**W2Se3S (single layer): reaching a set minimum direct gap by adjusting strain along the line at right angles to a shortest lattice vector under uniaxial stress**

For W2Se3S (single layer), I want to know at which strain along the line at right angles to a shortest lattice vector under uniaxial stress the minimum direct gap equals 1.60 eV to within 0.01 eV. I run GPAW with r2SCAN at a series of settings to find out. Runs are possible only at 0, +1, +2 and +3 %, so the answer has to come from these settings.

I started at +3 %, which gives 1.55 eV. First run: extreme setting, value too low. Remaining settings lie on one side. Run at +2 % gives 1.60 eV. This result lies within the tolerance, and I ended the search at this point.